The question is at which biaxial strain in the (11-20) plane the volume per atom of Li8PbO6 (R-3) equals 8.988 Å³, to within 0.020 Å³. It is answered by PBEsol calculations carried out in VASP 6.6.1. Runs are available only at the following settings: -3, -2, -1 and 0 %.

The initial calculation at 0 % yields 9.224 Å³. The current result is too high. It is known that stretching a crystal usually gives it more volume. Accordingly, -1 % is chosen next. Result: 9.109 Å³. The last two results, joined by a straight line, put the target near -2.1 %. The run is made at -2 %, the closest available setting, and gives 8.998 Å³. This meets the target: at -2 % the value is 8.998 Å³. The search used three runs.

Each run described above appears below, ordered by time of execution.

| strain (%) | volume per atom (Å³) |
|---|---|
| 0 | 9.224 |
| -1 | 9.109 |
| -2 | 8.998 |